Calculations with LDA (VWN) in FLEUR MaX-R8.1 are run on one candidate at a time to find which of 11 crystals that contain germanium has a minimum direct gap of 0.968 eV, within 0.060 eV. The calculations start from crystal structures that had previously been relaxed with rev-vdW-DF2. The known mean atomic masses of the candidates are given in the table that follows.

```
candidate   structure  mean atomic mass (u)
GeTe             Pnma                   100
GeSb2Te2S2        R3m                    91
GeSnBi2Te5        R3m                   139
MgGeO2           P4mm                    32
Zn2GeO3          P3m1                    42
TiGeO4          P-4m2                    31
Lu2Ge2O5        P-3m1                    64
Ge2Bi2Te5         R3m                   133
Sc2Ge2O5        P-3m1                    35
Ge2SeS         Pmn2_1                    64
GeSnSe2        Pmn2_1                    87
```

Among crystals that contain germanium, earlier results indicate that a higher mean atomic mass mostly goes with a smaller minimum direct gap, so the search was steered by the mean atomic mass of each candidate. The search starts with Zn2GeO3, whose minimum direct gap comes out at 1.037 eV. Since the value lies above the target, the search moves to a higher mean atomic mass and takes Ge2SeS (64 u), which yields 1.001 eV. This crystal is therefore the one the search was looking for, found after two runs.